The target is a mean nearest-neighbour distance of 2.520 Å ± 0.002 Å for ZrTi3Si3Ge (Pm). The required biaxial strain in the (001) plane is found from PET-OMat-S runs in UPET 0.3.1. The accessible settings are restricted to -1.6, -0.8, 0, +0.8 and +1.6 %.

A first calculation at +0.8 % yields 2.554 Å. With the value too high, the next step follows from physics: stretching a crystal usually moves its atoms apart. Hence 0 %, giving 2.543 Å.

The last two results, joined by a straight line, meet the target near -1.67 %. At -1.6 %, the closest available setting, the value is 2.519 Å. The target is reached at -1.6 %, with 2.519 Å.

The table below lists every run in chronological order.

```
strain (%)  mean nearest-neighbour distance (Å)
0.8                                       2.554
0                                         2.543
-1.6                                      2.519
```